## Finding the pressure at which SiO2 (I4/mmm) attains a chosen volume per atom

At what pressure does SiO2 (I4/mmm) reach a volume per atom of 17.687 Å³, within 0.070 Å³? I addressed this with a series of PBEsol calculations in Quantum ESPRESSO. Calculations can be carried out only at the following settings: 0, 3, 6, 9 and 12 GPa.

I started the search at 3 GPa, which gave 17.258 Å³.

It is known that pressure lowers the volume per atom. As my value so far was too low, I moved to 0 GPa, where the calculation gave 17.646 Å³.

The result agrees with the target within the tolerance, and the search was complete after two runs.